For ZnGeN2 (Ima2), the lattice parameter a is to be brought to 5.506 Å, within 0.002 Å, by choice of pressure. Each run is a calculation with PET-OMat-S in UPET 0.3.1. Admissible settings: 0, 5, 10 and 15 GPa. No intermediate values can be computed.

The first run, at 5 GPa, gives 5.518 Å. The current result is too high. It is known that pressure usually shortens the lattice parameters. The search therefore moves to 10 GPa, which yields 5.505 Å. The deviation from the target 5.506 Å is within the tolerance. The search ends here. An exact value of 5.506 Å corresponds, by interpolation, to about 9.62 GPa.